Here's the question: at which pressure does the lattice parameter a of Cu2O (Pn-3m) reach 4.2872 Å, to within 0.0050 Å? We answer it with revPBE calculations in VASP 6.6.1. Our options for the calculation are 0, 2.5, 5 and 7.5 GPa. Any answer has to be one of these.

We start at 2.5 GPa and get 4.3147 Å. So far the result is too high. We know that pressure usually shortens the lattice parameters. That points us to 5 GPa, which comes out at 4.2844 Å. That is within the tolerance, so we stop. Between the runs, an interpolation puts exactly 4.2872 Å at about 4.77 GPa.